## Si (diamond): strain along [111] under uniaxial stress required for a target minimum direct gap

Search over the strain along [111] under uniaxial stress for Si (diamond), target minimum direct gap 2.23 eV, tolerance 0.03 eV. Method PBE, program Quantum ESPRESSO 7.5. Only the following settings are open for runs: 0, +1, +2 and +3 %.

Run 1, at +3 %, gives 2.01 eV.

The starting setting was the end of the available range, and its value was too low. The search can move in one direction only. Next: +2 %, giving 2.22 eV.

The target was 2.23 eV, and this result is within tolerance. Done.